Which of 14 films with (0001) faces has an ionisation energy of 6.3 eV, within 0.2 eV? We calculate ionisation energy for one candidate at a time, at the r2SCAN level with GPAW 26.7.0. Earlier calculations give the band gap of each candidate, as listed below.

```
candidate    crystal structure                               film  band gap (eV)
Lu2S3(0001)               R-3c                              6.0 Å            2.3
LuOF(0001)                R-3m                              6.2 Å            5.0
Ge4H(0001)                   –   13 Å, H-capped, H at the surface            0.3
SiO2(0001)              P3_221                             12.7 Å            4.6
SiGe(0001)               P-6m2                   19.3 Å, H-capped            0.8
GaAs(0001)                R-3m                              6.7 Å            1.1
Te(0001)                P3_121                              6.0 Å            0.3
Ge3N4(0001)             P6_3/m                              7.7 Å            1.2
Si3N4(0001)             P6_3/m                              5.9 Å            2.8
HfC(0001)             P6_3/mmc                             11.6 Å            0.5
C(0001)               P6_3/mmc                    4.1 Å, H-capped            3.4
Ge4Br(0001)                  –  13 Å, H-capped, Br at the surface            0.2
GaP(0001)                 R-3m                              6.4 Å            2.2
GeO2(0001)              P3_221                              7.6 Å            3.4
```

Guided by earlier results for films with (0001) faces, in which a larger band gap mostly accompanies a higher ionisation energy, the search picks candidates accordingly. The first candidate, Ge4Br(0001), gives an ionisation energy of 5.7 eV. Since the value is too low, SiGe(0001) is tried next, having a larger band gap of 0.8 eV. It yields 4.4 eV. With SiGe(0001), the rule of thumb based on band gap fails, and the result moves away from the target. The search continues. Next is Si3N4(0001), whose band gap of 2.8 eV is larger. Its result is 6.3 eV. This identifies the crystal sought, which concludes the search.